In this example we had 14 crystals that contain oxygen and wanted to find one with an effective electron mass of 0.504 mₑ, within 0.020 mₑ. We calculated the effective electron mass with LDA in SIESTA, one candidate at a time.

The minimum direct gap of each candidate was already known from earlier calculations. We listed these values in the table below.

```
candidate          minimum direct gap (eV)
Ti2SnPb3O9 (Cmmm)                    2.388
Zr3HfO8 (P-42m)                      4.119
NaZnCO3F (P-6m2)                     2.315
SnO2 (P6_222)                        1.775
ZnCdSiO4 (Imma)                      1.319
Ca2In2O5 (C2/c)                      1.042
Ba3SO2 (I4/mmm)                      1.687
PbSb2O6 (P-31m)                      2.138
LiYO2 (P6_3/mmc)                     3.376
ZnSnO3 (R32)                         1.273
Hf2In2O7 (C2/m)                      2.528
MgZn2CdO4 (R3m)                      0.436
MgSn3O4 (Pmm2)                       1.759
NaBiO3 (R3c)                         0.538
```

We used a trend seen in earlier results for crystals that contain oxygen: those with a larger minimum direct gap mostly had a larger effective electron mass. This guided which candidate we picked.

We began with Hf2In2O7 and obtained an effective electron mass of 0.463 mₑ. We were below the target. Following the rule of thumb, we tried LiYO2, whose minimum direct gap of 3.376 eV is larger. The result was 0.493 mₑ. The value lay within the tolerance, so this crystal was the one, and the search was complete after two runs.